Among 13 crystals that contain manganese, one with a maximum zone-centre phonon frequency without LO shift of 314 cm⁻¹, within 10 cm⁻¹, is sought. The maximum zone-centre phonon frequency without LO shift is calculated for one candidate after another with PET-OMat-S in UPET 0.3.1.

For each candidate, the mean nearest-neighbour distance from earlier calculations is shown in the table.

| candidate | structure | mean nearest-neighbour distance (Å) |
|---|---|---|
| VMnSi2 | P2_1 | 2.34 |
| CaMnPb2 | I4/mmm | 3.09 |
| Mn3PtIrMo3 | Pm | 2.55 |
| Ti2MnIr | P4/mmm | 2.61 |
| MnNiSb | half-Heusler | 2.56 |
| Li2V3MnO8 | R3m | 1.97 |
| Mn4FeNi5 | P4/mmm | 2.51 |
| MnFe7 | P2/m | 2.43 |
| MnAl2RePb2 | P-4m2 | 2.69 |
| MnRu | CsCl type | 2.59 |
| Mn2Ir7 | P-31m | 2.66 |
| Mn3Pd3AsP2 | P-6 | 2.44 |
| HfMn3Fe3Ge6 | P2 | 2.53 |

The choice is guided by earlier results for crystals that contain manganese, in which those with a larger mean nearest-neighbour distance mostly have a lower maximum zone-centre phonon frequency without LO shift. For Mn4FeNi5, taken first, the maximum zone-centre phonon frequency without LO shift is found to be 256 cm⁻¹. The result falls short of the target, and a candidate with a smaller mean nearest-neighbour distance is therefore chosen, namely MnFe7 (2.43 Å). It yields 314 cm⁻¹. The target value of 314 cm⁻¹ is reached with this crystal, after two runs in total.